## Crystals that contain silver screened for a given longitudinal speed of sound

Among 9 crystals that contain silver, we looked for a crystal with a longitudinal speed of sound of 4.3 km/s, within 0.1 km/s. Each candidate was calculated separately with SevenNet-0 in SevenNet 0.13.0. For each candidate, the volume per atom was available from previous calculations. These values are listed here.

| candidate | volume per atom (Å³) |
|---|---|
| Li4Ag4SO3 (Imm2) | 16.2 |
| Cu2AgSn (Amm2) | 16.2 |
| Ga2CuAgTe3Se (P1) | 28.4 |
| Co2CuAg (P-6m2) | 13.2 |
| TiAl2Ag (I-4m2) | 16.5 |
| AlCuAg (P3m1) | 15.2 |
| Cu4Ag5 (I4/mmm) | 15.3 |
| Co2Cu2AgAuSn2 (Pmmm) | 15.5 |
| TaAg2Pt2 (Cm) | 16.6 |

The choice of the next candidate followed earlier results for crystals that contain silver, in which a larger volume per atom was mostly accompanied by a lower longitudinal speed of sound. Co2Cu2AgAuSn2 was taken first, and its longitudinal speed of sound came out at 3.8 km/s. With the result too low, we chose Co2CuAg, whose volume per atom of 13.2 Å³ was smaller. Its calculation gave 4.8 km/s. A linear estimate from the last two results placed the target near a volume per atom of 14.3 Å³. The closest remaining candidate was AlCuAg (15.2 Å³), which gave 4.3 km/s. This crystal met the requirement, and no further candidates were checked.